The aim is to find the thickness of a film with (001) faces at which the ionisation energy of Hg (bcc) equals 5.142 eV, within a tolerance of 0.020 eV. The calculations use PBE in Quantum ESPRESSO. The set of settings at which calculations were possible is limited to 3.8, 5.7, 7.6 and 9.4 Å.

The search begins at 5.7 Å, where the value obtained is 5.482 eV. This value is too high. Since a single run does not indicate in which direction to proceed, a second calculation is made at 9.4 Å, which yields 5.142 eV. The result is therefore within the tolerance, and the search concludes.